Among 12 crystals of space group I-42m, one is sought whose volume per atom is 20.1 Å³, within 0.7 Å³. Each candidate is calculated in turn, using PBEsol in the unnamed code.

The table below lists the mean atomic mass of each candidate. These values are already known.

| candidate | mean atomic mass (u) |
|---|---|
| CdCu2SiS4 | 49.5 |
| In4GeSb2S | 100.9 |
| ZnAu2SnTe4 | 136.1 |
| Mg2AlAgS4 | 39.0 |
| ZnAu2SnS4 | 88.3 |
| LiAlCd2Se4 | 71.8 |
| Ta3NbGa4O16 | 48.8 |
| Li2CdSiTe4 | 83.1 |
| ZnGa2SnN4 | 47.4 |
| Mg2AlCuTe4 | 81.2 |
| ZnAu2SnSe4 | 111.7 |
| Pd4PtRuSi6 | 74.2 |

Among crystals of space group I-42m, the mean atomic mass and the volume per atom mostly rise together. So a higher mean atomic mass points to a larger volume per atom. This guides the next choice. The search starts with Mg2AlCuTe4. It gives 29.9 Å³. The value is too high. So the search moves to a lower mean atomic mass. The next candidate is ZnGa2SnN4 (47.4 u), which gives 12.3 Å³. On a straight line through the last two points, the target lies at a mean atomic mass of about 62.4 u. LiAlCd2Se4, with 71.8 u, is nearest among those left. Its result is 25.4 Å³. Since this is too high, CdCu2SiS4 is chosen next. Its mean atomic mass, 49.5 u, is lower. It gives 18.6 Å³. The search ended without a match. From the results so far and the search rule, the wanted crystal should have a mean atomic mass between 49.5 u and 71.8 u. None of the untried candidates lies in that range. The closest result was that of CdCu2SiS4, with 18.6 Å³.